## Setting biaxial strain in the (0001) plane to reach a chosen band gap in MoSe2 (P6_3/mmc)

For MoSe2 (P6_3/mmc), the question is which biaxial strain in the (0001) plane yields a band gap of 0.83 eV, within 0.01 eV. The answer is sought through rev-vdW-DF2 calculations performed with CP2K. The runs were restricted to -2, -1, 0, +1 and +2 %, and no other settings can be evaluated.

The first run, at 0 %, gives 0.85 eV. Being too high, the result calls for a second run to establish the direction. At +1 %, the value is 0.82 eV. With this result inside the tolerance, the search stops.